### Which of the crystals of space group C2/m that contain aluminium has the formation energy we want

Which of these 12 crystals of space group C2/m that contain aluminium has a formation energy of -0.41 eV/atom, give or take 0.10 eV/atom? We go through them one by one, computing the formation energy with r2SCAN in the unnamed plane-wave code.

The earlier calculations give us the mean nearest-neighbour distance of every candidate, as the table shows:

```
candidate     mean nearest-neighbour distance (Å)
Sr4NbAlO8                                    2.11
Al6Pt5Ru                                     2.56
TiAl                                         2.74
Al2O3                                        1.79
Al2GaInCu4O8                                 1.88
NbAlO4                                       1.86
Sr4TaAlO8                                    2.11
Sr4VAlO8                                     2.07
Sc4AlGaN6                                    2.17
Al2Cu2Pt                                     2.55
Al2CuRh                                      2.56
Sc4Al3N7                                     2.06
```

Among earlier results for crystals of space group C2/m that contain aluminium, those with a larger mean nearest-neighbour distance mostly have a higher formation energy, so that is what guides the choice here. First up is Al6Pt5Ru, which gives -0.99 eV/atom. The value is too low. The next choice is therefore TiAl, which has a larger mean nearest-neighbour distance of 2.74 Å, and its result is -0.39 eV/atom. This is the one we wanted, and the search ends after two runs.